Which of 9 crystals of space group Fmm2 that contain tin has a density of states near the Fermi level of 0.446 states/eV per atom, within 0.010 states/eV per atom? To find out, the density of states near the Fermi level was calculated for one candidate after another with PBEsol in VASP. Values of the mean nearest-neighbour distance from earlier calculations are available for all the candidates and are listed in the table.

```
candidate     mean nearest-neighbour distance (Å)
AlCu2Sn3                                     2.74
In2AuSn2                                     3.10
SiGe2Sn                                      2.46
K2HgSnTe2S2                                  2.68
SiGeSn2                                      2.61
In2AgSn2                                     3.00
Ag2AuSn3                                     2.84
Na2HgSnTe2S2                                 2.60
Au2HgSnTe2S2                                 2.55
```

Earlier results for crystals of space group Fmm2 that contain tin show that those with a larger mean nearest-neighbour distance mostly have a higher density of states near the Fermi level, and this was used to guide the choice of candidates. For the first candidate, K2HgSnTe2S2, the density of states near the Fermi level is 0.118 states/eV per atom. Since the result is too low, I moved to In2AuSn2, whose mean nearest-neighbour distance is larger at 3.10 Å, and this gives 0.449 states/eV per atom. This is close enough to 0.446 states/eV per atom to meet the tolerance, so this crystal is the one that was wanted.